### A target mean nearest-neighbour distance among crystals that contain carbon

Among 14 crystals that contain carbon, one with a mean nearest-neighbour distance of 1.939 Å, within 0.030 Å, is sought. Candidates are calculated one at a time with PET-MAD-S 1.6 in UPET.

The mean atomic mass of each candidate is already known:

| candidate | structure | mean atomic mass (u) |
|---|---|---|
| Ti3C2 | P-3m1 | 33.52 |
| MgCO3 | R-3c | 16.86 |
| W2MoC3 | R32 | 83.28 |
| Si4SnC5 | I-4m2 | 29.11 |
| Nb3VC2N2 | P-6m2 | 47.71 |
| GePb5C4 | R3m | 115.67 |
| Ta3Nb2C5 | R-3m | 78.87 |
| K2Sn2CS | P3m1 | 59.95 |
| Ge2PbC | P-6m2 | 91.12 |
| Si7C | P-43m | 26.08 |
| LiCSN | P6_3mc | 16.25 |
| SiC | R-3m | 20.05 |
| Ti6AlInC2 | Fm-3m | 45.30 |
| TiNb4C2N3 | R3m | 48.55 |

The choice rests on earlier results for crystals that contain carbon, in which a higher mean atomic mass mostly comes with a larger mean nearest-neighbour distance. The first calculation, for K2Sn2CS, gives 2.668 Å. The result is too high. Next is LiCSN, whose mean atomic mass is lower at 16.25 u, and it gives 1.478 Å. The last two results, joined by a straight line, suggest a mean atomic mass of about 33.18 u. Among the remaining crystals, Ti3C2 at 33.52 u is closest. It gives 2.103 Å. A straight line through the last two results puts the target at a mean atomic mass of about 28.99 u. Of those left, Si4SnC5 comes nearest (29.11 u), and it gives 1.927 Å. Its result matches the target of 1.939 Å within the tolerance, and the search stops after four runs.